At which pressure does the volume per atom of Sr2CaHf2O7 (I4mm) reach 14.24 Å³, within 0.02 Å³? This was determined with PET-MAD-S 1.6 calculations in UPET. At 0, 1.5, 3 and 4.5 GPa, and at no other setting, runs could be performed.

Starting at 0 GPa, the calculation yields 14.38 Å³. So far the result is too high, and pressure lowers the volume per atom. The search therefore moves to 3 GPa, where the value is 14.09 Å³. Next, 1.5 GPa is chosen as the available setting nearest to 1.4 GPa, where a straight line through the last two results meets the target. It gives 14.23 Å³. The search stops at 1.5 GPa, which gives 14.23 Å³ and so meets the target.